The target is a bulk modulus of 151.0 GPa, within 7.0 GPa, among 12 crystals of space group C2/m that contain molybdenum. The bulk modulus is obtained for one candidate at a time from PET-OMat-S calculations in UPET 0.3.1.

The following table lists the volume per atom of the candidates, taken from earlier calculations.

| candidate | volume per atom (Å³) |
|---|---|
| In2WMoAs2 | 18.257 |
| W2MoSi6 | 13.643 |
| Zr4Fe3Mo5 | 16.718 |
| TiMo6 | 15.782 |
| WMoSi2Ge2 | 14.483 |
| W5Mo2 | 16.061 |
| ZrMo3N4 | 10.745 |
| Ta4WMo3N8 | 10.479 |
| MgAlMo4 | 16.254 |
| WMo6 | 15.845 |
| Ag3Mo5 | 16.405 |
| Ta3CrMo2N6 | 10.205 |

Among crystals of space group C2/m that contain molybdenum, a larger volume per atom has mostly gone with a lower bulk modulus in earlier results, and the search makes use of this.

The search begins with Ta3CrMo2N6, which gives 324.3 GPa.

This is too high, so a crystal with a larger volume per atom is taken next: Zr4Fe3Mo5, whose volume per atom is 16.718 Å³. It gives 154.8 GPa.

Having reached the target after two runs, the search ends with this crystal.